The share of In replaced by Al at which the effective electron mass of InAgO2 (P6_3/mmc) reaches 0.315 mₑ, within 0.009 mₑ, is sought by calculations with PBEsol in VASP. Only the settings 16.7, 50, 83.3 and 100 % are available for runs.

The initial calculation is performed at 100 % and yields 0.499 mₑ. The first run was made at one end of the available settings, and its value was too high. Only settings on one side remain, so 83.3 % was run next. It gave 0.459 mₑ. A linear estimate from the last two runs places the target at about 23 %. The run is made at 16.7 %, the nearest available setting, and gives 0.320 mₑ. With this, 0.315 mₑ is reached within the tolerance, and no further setting is tried.